Crystals of three elements selected by formation energy

Calculations with BEEF-vdW in VASP, carried out for one candidate at a time, are used to find which of 13 crystals of three elements has a formation energy of −3.180 eV/atom within 0.100 eV/atom.

The following table gives the known mean atomic mass of every candidate.

| candidate | structure | mean atomic mass (u) |
|---|---|---|
| CuInS2 | P-4m2 | 60.6 |
| HfSiO4 | I4_1/amd | 45.1 |
| HfW2C3 | P-3m1 | 97.0 |
| TaWGe | P4/nmm | 145.8 |
| AlIn4As5 | R3m | 86.1 |
| LaGaO3 | cubic perovskite | 51.3 |
| AgGaS2 | I-42d | 60.4 |
| TlCuS2 | P-4m2 | 83.0 |
| FeCo2Pb | Heusler | 95.2 |
| PtRhMo2 | Pmm2 | 122.5 |
| NiPdGe | P4/nmm | 79.2 |
| Y3AlO | Pm-3m | 61.9 |
| TaV3C4 | Pm-3m | 47.7 |

Earlier results for crystals of three elements show that those with a higher mean atomic mass mostly have a higher formation energy. This trend guides the choice of candidates.

The initial calculation, for TaWGe, yields 0.017 eV/atom.

The value lies above the target. The search therefore moves to LaGaO3, with a lower mean atomic mass of 51.3 u, and obtains −2.680 eV/atom.

A result above the target calls for a crystal with a lower mean atomic mass. The next candidate, HfSiO4 (45.1 u), gives −3.235 eV/atom.

The result matches the target of −3.180 eV/atom within the tolerance, so this is the crystal that was looked for.